Calculations with PBEsol in Quantum ESPRESSO 7.5 were used to find the share of S replaced by Se at which PbS (rock salt) has a density of 8.234 g/cm³, within 0.030 g/cm³. Only 0, 25, 50, 75 and 100 % are available as settings for these runs.

The search was started at 50 %, where 8.052 g/cm³ was obtained. Too low a value was obtained, and one run does not show which way to go. A second run at 100 % gave 8.371 g/cm³.

The last two runs, joined by a straight line, reach the target at about 79 %. The run at 75 %, the nearest available setting, gave 8.215 g/cm³. This agrees with the target of 8.234 g/cm³ within the tolerance. In total, three runs were made.